Share of Ge replaced by C and the lattice parameter a of GeSn (zinc blende)

This search looked for the share of Ge replaced by C that brought the lattice parameter a of GeSn (zinc blende) to 5.84 Å, within 0.05 Å, using PBEsol calculations in the unnamed code. No runs were possible at settings other than 0, 25, 50, 75 and 100 %.

At 75 %, the first result was 5.31 Å.

The value was below the target. With only one run the direction was unknown, so a second run followed at 50 %, giving 5.58 Å.

From the last two runs, a linear estimate placed the target near 26 %. The closest setting that could be used was 25 %, where the value was 5.84 Å.

The result matched the target of 5.84 Å within the tolerance, and no further runs were made.